# Crystals that contain silicon: selection by longitudinal speed of sound

The aim is to find, among 12 crystals that contain silicon, one with a longitudinal speed of sound of 3.94 km/s to within 0.20 km/s. Candidates are calculated one after another using SevenNet-0 in SevenNet 0.13.0. The mean atomic mass is already known for every candidate and is listed below.

| candidate | structure | mean atomic mass (u) |
|---|---|---|
| ZnCdSi2Bi4 | I-4 | 133.73 |
| NbSi2BiO8 | I-4m2 | 40.50 |
| Ca2LaSiP | P4mm | 55.62 |
| Zr2SiSnO8 | Pmmm | 38.10 |
| Si7GeC8 | P3m1 | 22.83 |
| LaTaSi2O8 | I-4m2 | 42.00 |
| Ti2Si3C5 | P3m1 | 24.00 |
| ScInSi2O7 | C2 | 29.81 |
| MgSiO3 | Ibam | 20.08 |
| Si3Ge2SnN8 | C2 | 32.88 |
| TiSiO4 | Fmmm | 23.32 |
| Si4GeSn3 | R3 | 67.64 |

Previous results show a trend within crystals that contain silicon: a higher mean atomic mass mostly goes with a lower longitudinal speed of sound. The search uses this to choose. As a starting point, Zr2SiSnO8 is calculated, giving a longitudinal speed of sound of 7.79 km/s. Because the last result is too high, Si4GeSn3 is chosen next for its higher mean atomic mass, 67.64 u. It yields 3.96 km/s. At 3.96 km/s, the result for Si4GeSn3 lies within the tolerance, completing the search after two runs.